The aim is to find the biaxial strain in the (001) plane at which CdHg3Br8 (P-42m) has a band gap of 3.354 eV, to within 0.004 eV. Each trial setting is calculated with PBE0@PBE using GPAW. The crystal structures used here had been relaxed beforehand with PBE+D3(BJ). Runs are available at -2, -1, 0, +1 and +2 % and at no other settings.

A first calculation at 0 % returns 3.341 eV.

Since the result is below the target and one run gives no direction, we add a run at -1 %, which yields 3.361 eV. No setting reaches the target of 3.354 eV. It lies between the results for the neighbouring settings -1 % and 0 %, but neither is within the tolerance. The closest is -1 %, with 3.361 eV. A straight line between the two results would reach the target at about -0.6 %.